Among 16 indium-doped crystals that contain nitrogen, one with a change in volume per atom of 3.2 %, within 0.2 %, is to be found. Candidates are calculated one at a time with SevenNet-l3i5 in SevenNet 0.13.0.

The candidates and their distance to the site's neighbours, taken from earlier calculations:

\begin{tabular}{lrrr}
\hline
candidate & crystal structure & defect & mean distance to neighbours (Å) \\
\hline
TaMo3N4 & P-3m1 & In-doped, cell of 32 atoms & 2.34 \\
NbMoN2 & P-3m1 & In-doped, cell of 32 atoms & 2.44 \\
Si3Sn3N8 & P-6 & In-doped, cell of 28 atoms & 2.11 \\
Zr3SiGe2N8 & Imm2 & In-doped, cell of 28 atoms & 2.26 \\
HfGe5N8 & I-4 & In-doped, cell of 28 atoms & 2.16 \\
AlBN2 & P-4m2 & In-doped, cell of 32 atoms & 2.05 \\
ScTiN2 & Pmmn & In-doped, cell of 32 atoms & 2.25 \\
Si5SnN8 & Pm & In-doped, cell of 28 atoms & 2.09 \\
Sc3Ta3Al2N2 & Amm2 & In-doped, cell of 30 atoms & 3.05 \\
Hf3Si3N8 & R3 & In-doped, cell of 28 atoms & 2.21 \\
Si3Ge3N8 & Imm2 & In-doped, cell of 28 atoms & 2.07 \\
MgGeN2 & P3m1 & In-doped, +2\% biaxial strain in the (0001) plane, cell of 36 atoms & 2.07 \\
AlN & rock salt & In-doped, cell of 54 atoms & 2.17 \\
SiGe4SnN8 & I-4 & In-doped, cell of 28 atoms & 2.13 \\
Ge2SiN4 & I-42d & In-doped, cell of 28 atoms & 2.11 \\
CrMo3N4 & P-3m1 & In-doped, cell of 32 atoms & 2.26 \\
\hline
\end{tabular}

The choice was guided by earlier results for indium-doped crystals that contain nitrogen: where the distance to the site's neighbours is larger, the change in volume per atom is mostly smaller. The search starts with In-doped ScTiN2, for which a change in volume per atom of 1.8 % is obtained. The result is too low, so a crystal with a smaller distance to the site's neighbours is taken next: In-doped AlBN2, with 2.05 Å. It gives 3.1 %. This crystal meets the target. The search was completed in two runs.